# Tuning the change in volume per atom of GaTe (P6_3/mmc) through the pressure

We look for the pressure that gives GaTe (P6_3/mmc) a change in volume per atom of -16.295 %, within 0.500 %, using rev-vdW-DF2 calculations in VASP 6.6.1. The available runs cover 2, 4, 6 and 8 GPa and nothing in between.

Starting from 2 GPa, the calculation gives -6.507 %. The search began at one boundary of the settings, where the value proved too high. Moving to the only side left, it tries 4 GPa and finds -10.735 %. Treating the change between the last two runs as linear, we expect the target near 6.6 GPa. The run at 6 GPa, the nearest available, gives -13.937 %. The last two results, joined by a straight line, suggest about 7.5 GPa. At 8 GPa, the nearest setting on offer, the value is -16.619 %. The value meets the target of -16.295 % within the tolerance. The search is complete after four runs.